Here the task is to find which pressure gives WMoN2 (P-3m1) a volume per atom of 9.488 Å³, within 0.020 Å³, and PET-OMAD-S calculations in UPET 0.3.1 do the work. Now, runs can be done at 0, 4, 8 and 16 GPa, but not at any other setting.

First we try 0 GPa. That gives 9.885 Å³. The value so far is too high, and since pressure lowers the volume per atom, the next setting to try is 8 GPa, which gives 9.673 Å³. Drawing a straight line through the last two points puts the target near 15.0 GPa, so we go to 16 GPa, the closest available setting, and get 9.485 Å³. That is close enough, and with three runs made the search is finished.